Calculations with MACE-MPA-0 in MACE 0.3.16 are carried out at several settings of share of Pt replaced by Pd in order to determine where the lattice parameter a of Pt2Ge (P-62m) reaches 6.681 Å, within 0.001 Å. The set of admissible settings is restricted to 0, 5.56, 8.33 and 16.67 %.

An initial calculation at 8.33 % yields 6.693 Å. This is too high. Since a single run does not show in which direction to move, a second run is made at 16.67 %, giving 6.701 Å. The direction of the last step was wrong. A run at 5.56 %, on the opposite side, yields 6.690 Å. The direction of the last step was correct, though the target was not yet reached. A run at 0 %, further along, yields 6.681 Å. At 0 %, the value of 6.681 Å is sufficiently close to 6.681 Å. In total, four runs were needed.